## Determination of the biaxial strain in its plane giving a set mean nearest-neighbour distance for GeSn2Se6 (single layer)

Target: a mean nearest-neighbour distance of 2.6401 Å within 0.0010 Å for GeSn2Se6 (single layer). Variable: biaxial strain in its plane. Calculations: r2SCAN, VASP 6.6.1. Runs can be made only at -1, -0.5, 0, +0.5 and +1 %.

The first run is at 0 % and gives 2.6341 Å. Result so far: too low. Known relation: stretching a crystal usually moves its atoms apart. Next setting accordingly: +1 %. Value: 2.6448 Å. A straight line through the last two runs reaches the target at about +0.56 %. The nearest available setting is +0.5 %, which gives 2.6396 Å. This is close enough to the target, and the search ends here after three runs.

The runs, in order of execution:

```
strain (%)  mean nearest-neighbour distance (Å)
0                                        2.6341
1                                        2.6448
0.5                                      2.6396
```